Calculations with SIESTA 5.4.2 at the LDA level are used to find the pressure at which FeNiBP (Pm) has a density of 7.065 g/cm³ ± 0.010 g/cm³. No runs are provided outside the set 0, 2, 4, 6 and 8 GPa.

A first calculation at 4 GPa gives 7.118 g/cm³.

0 GPa is chosen next. The value so far is too high, and pressure raises the density. The run with 0 GPa gives 7.011 g/cm³.

A straight line through the last two runs reaches the target at about 2.0 GPa. The nearest available setting is 2 GPa, which gives 7.065 g/cm³.

The result matches 7.065 g/cm³ within the tolerance. The search ends after three runs.